This entry records a search among 12 crystals that contain tantalum for a shear modulus of 63.8 GPa, within 6.0 GPa. I run PET-OMat-S in UPET 0.3.1 for one candidate at a time. I list the formation energy of each candidate here, as known from earlier calculations.

| candidate | structure | formation energy (eV/atom) |
|---|---|---|
| Ta3Mo3Si2C4 | P3m1 | -0.388 |
| TaIr | P4/mmm | -0.594 |
| TaMnAlRh | F-43m | -0.571 |
| Ti2Ta | cubic Laves | 0.192 |
| Ta4Nb4P7C | Imm2 | -0.809 |
| TaAl2Cu | I4/mmm | -0.027 |
| TiTaSiC | R3m | -0.594 |
| Hf2TaNb2C5 | C2/m | -0.771 |
| Ta3Nb3C5N | C2 | -0.341 |
| LiYTa | P6_3/mmc | 0.453 |
| Zr3Ta3NiGe2 | P-62m | -0.320 |
| HfTaC2 | P4/mmm | -0.852 |

For crystals that contain tantalum, earlier results suggest that the shear modulus is mostly lower when the formation energy is higher. I pick the next candidate with this in mind.

1. I start with TaMnAlRh, which gives 117.7 GPa.
2. To bring the value down I go to a higher formation energy: Zr3Ta3NiGe2 at -0.320 eV/atom gives 71.4 GPa.
3. Too high, so I move to a higher formation energy and pick TaAl2Cu (-0.027 eV/atom). The result is 29.1 GPa.

I made three runs in total and stop here. The formation energy of the wanted crystal should lie between -0.320 eV/atom and -0.027 eV/atom, according to the results and the guiding rule, yet no candidate left to try falls between those values. The closest I came was 71.4 GPa, for Zr3Ta3NiGe2.